# Finding the pressure that gives KNaAl2Ge2 (P4mm) the wanted density

Target for KNaAl2Ge2 (P4mm): a density of 3.54 g/cm³, within 0.03 g/cm³. I change the pressure and calculate each setting with PBEsol in GPAW. I can only run the calculations at 0, 2, 4, 6 and 8 GPa.

At 8 GPa the result is 3.66 g/cm³.

So far the result is too high. I know that pressure raises the density, so the next setting to try was 6 GPa. It gave 3.55 g/cm³.

That matches 3.54 g/cm³ within tolerance. Done.